This example searches among 17 films that contain manganese. The goal is a net spin moment per atom of 1.071 μB, within 0.080 μB. Each run calculates one candidate with LDA in SIESTA. All structures were first relaxed. This was done with PBEsol. From earlier calculations, each candidate has a known density of states near the Fermi level. The table gives them.

```
candidate	crystal structure	film	DOS within 0.2 eV of the Fermi level (states/eV per atom)
CsMn2P2(101)	I4/mmm	10.9 Å	0.66
MnFeNi2(110)	Pmmm	6.0 Å	1.32
MnFe2(001)	Fmmm	11.9 Å	1.31
MnAlNi2(110)	Heusler	4.0 Å	0.72
V2MnFe(110)	P4/mmm	6.0 Å	1.11
VMnO4(100)	Cmmm	9.4 Å	0.49
MnFeNiPd(110)	Pmm2	6.4 Å	0.92
MnAu4(110)	I4/m	13.6 Å	0.41
TiMnGa2(110)	Pmmm	8.8 Å	0.90
MnFe2Ni3(001)	P2/m	12.2 Å	1.20
Mn3BiSb2(10-10)	–	10 Å, Bi at the surface	0.79
Mn2Sb(100)	P4/nmm	3.9 Å	0.97
MnFe2Ni3B6(010)	–	9 Å, Mn at the surface	0.45
MnRh2Sn(110)	Heusler	4.4 Å	0.75
MnFe3NiPt(110)	P4mm	5.4 Å	1.32
MnCoMoB4(001)	–	12 Å, Mn at the surface	0.46
CaMn2Sb2(11-20)	P-3m1	8.3 Å	1.02
```

For films that contain manganese, earlier results link the two properties: a higher density of states near the Fermi level mostly comes with a larger net spin moment per atom. This tells us which candidate to try. First we calculate CaMn2Sb2(11-20). This gives 1.394 μB. We are too high. A crystal with a lower density of states near the Fermi level should help. MnFeNiPd(110) has 0.92 states/eV per atom and gives 1.912 μB. The value for MnFeNiPd(110) went away from the target. The density of states near the Fermi level is clearly not the only factor. The search continues. We are too high. A crystal with a lower density of states near the Fermi level should help. VMnO4(100) has 0.49 states/eV per atom and gives 0.550 μB. A linear estimate from the last two results gives a density of states near the Fermi level of about 0.65 states/eV per atom. Among the crystals left, CsMn2P2(101) is nearest, at 0.66 states/eV per atom. There we get 0.826 μB. Draw a straight line through the last two points. It meets the target near a density of states near the Fermi level of 0.81 states/eV per atom. The closest remaining candidate is Mn3BiSb2(10-10) (0.79 states/eV per atom). The result is 1.504 μB. By a linear estimate, the target needs a density of states near the Fermi level of about 0.71 states/eV per atom. The nearest crystal left is MnAlNi2(110), with 0.72 states/eV per atom. Its value is 1.068 μB. So this is the crystal we wanted. The search took six runs.